Here is how I looked for the pressure that brings the minimum direct gap of Si3N4 (I-43d) to 4.374 eV, within 0.007 eV. All runs used PBE in PySCF 2.15.1. Relaxation of the structures was done earlier, with PBEsol. Keep in mind that the calculations can only be done at 0, 3, 6 and 12 GPa.

Starting at 0 GPa, the calculation gave 4.295 eV. After the first result came back too low at an end of the range, the search could only go one way. 3 GPa was next in line and returned 4.334 eV. The last two runs, joined by a straight line, point to roughly 6.1 GPa. I used 6 GPa, the closest available, and it gave 4.375 eV. Since that falls inside the tolerance, no further runs were needed. In total it took three runs.